In this example we search among 10 crystals that contain sulfur. The goal is a minimum direct gap of 2.74 eV, within 0.10 eV. We run LDA calculations in GPAW, one candidate after another. Before these calculations, the structures were relaxed. The method used for that step was r2SCAN.

Each candidate has a known mean atomic mass. The following table lists them.

```
candidate,mean atomic mass (u)
LiMg2InS4 (I-42m),37.33
KYS2 (R-3m),48.03
SrSO3 (P2_1/m),33.54
Ag3AsS4 (I-42m),65.85
Li2ZrSO6 (R3),23.32
CsLaS2 (R-3m),83.98
Mg3HgSe2S2 (Cm),61.95
RbKS3 (Cmc2_1),44.15
CdZnS2 (P-4m2),60.48
Zn3HgSe2S2 (Pmm2),77.35
```

Here is a useful pattern from earlier results. Among crystals that contain sulfur, the minimum direct gap is mostly smaller when the mean atomic mass is higher. This guides the search.

The first candidate is Ag3AsS4. Its minimum direct gap comes out as 0.29 eV. This falls short of the target. Next we look for a lower mean atomic mass. We take SrSO3, whose mean atomic mass is 33.54 u. It yields 4.37 eV. A linear estimate from the last two results places the target near a mean atomic mass of 46.45 u. The closest remaining candidate is KYS2, at 48.03 u, giving 2.85 eV. The result is above what we want. We turn to CdZnS2, which has a higher mean atomic mass of 60.48 u. Its calculation gives 1.16 eV. This search ends without finding the wanted crystal. The results so far narrow the mean atomic mass down to a range. The search rule narrows it in the same way. That range runs from 48.03 u to 60.48 u. No untried candidate has a mean atomic mass inside it. The closest we came was KYS2, at 2.85 eV.